Question: what biaxial strain in the (11-20) plane gives SiO2 (P6_222) an in-plane stress of -4.42 GPa, within 0.40 GPa? Runs at several settings with non-SCC DFTB in DFTB+ answer it. Only the following settings can be run: -2, -1, +1 and +2 %.

The first run, at +2 %, gives 4.35 GPa. The value so far is too high. Since more stretching needs more tensile stress, the next setting should lie on the side that corrects this, so the next run uses -1 %. It gives -2.16 GPa. A linear estimate through the two latest runs points to about -2.0 %. Taking the nearest setting, -2 %, we obtain -4.27 GPa. The result falls within the tolerance. No further runs are needed.